## A search over the pressure for a given lattice parameter a of Al2NCl (P3m1)

The exercise asked at which pressure the lattice parameter a of Al2NCl (P3m1) reached 3.1484 Å, within 0.0030 Å. Calculations with rVV10 in the unnamed code were used to answer it. Runs could be carried out only at 0, 2, 4 and 8 GPa, so the search was restricted to these settings.

At 0 GPa, the first calculation gave 3.1671 Å. Given a value that was too high, and given that pressure usually shortens the lattice parameters, the search moved to 4 GPa. The calculation returned 3.1317 Å. According to a straight line through the two latest points, the target lay near 2.1 GPa. A run at 2 GPa, as close to this as possible, gave 3.1475 Å. The value was within the tolerance of the target, which ended the search.